To identify which of 10 crystals of space group R-3 had a mean nearest-neighbour distance of 1.8862 Å within 0.0100 Å, the candidates were calculated individually with r2SCAN+D4 in the unnamed plane-wave code. Values of the mean atomic mass, already known for every candidate, are given in the table below.

```json
[
  {"candidate": "LiBiO3", "mean atomic mass (u)": 52.8},
  {"candidate": "AlBiO3", "mean atomic mass (u)": 56.8},
  {"candidate": "AlGaO3", "mean atomic mass (u)": 28.9},
  {"candidate": "MgSbSe3", "mean atomic mass (u)": 76.6},
  {"candidate": "RbPF6", "mean atomic mass (u)": 28.8},
  {"candidate": "Ga2O3", "mean atomic mass (u)": 37.5},
  {"candidate": "LuGaO3", "mean atomic mass (u)": 58.5},
  {"candidate": "RbAsF6", "mean atomic mass (u)": 34.3},
  {"candidate": "AgBiO3", "mean atomic mass (u)": 73.0},
  {"candidate": "La2AlInO6", "mean atomic mass (u)": 51.6}
]
```

In earlier results for crystals of space group R-3, crystals whose mean atomic mass was higher mostly also had a larger mean nearest-neighbour distance. Candidates were chosen with this in mind. Starting with AgBiO3, the calculation gave 2.1569 Å. As the value exceeded the target, the next candidate was LiBiO3, whose mean atomic mass was lower at 52.8 u. The result was 2.0830 Å. Being too high, the result led to the choice of Ga2O3, a crystal with a lower mean atomic mass of 37.5 u, which yielded 1.9034 Å. A straight line through the last two results put the target at a mean atomic mass of about 36.0 u. Of the candidates left, RbAsF6 came nearest, at 34.3 u, and it gave 1.8898 Å. This crystal matched the target of 1.8862 Å, and the search ended after four runs.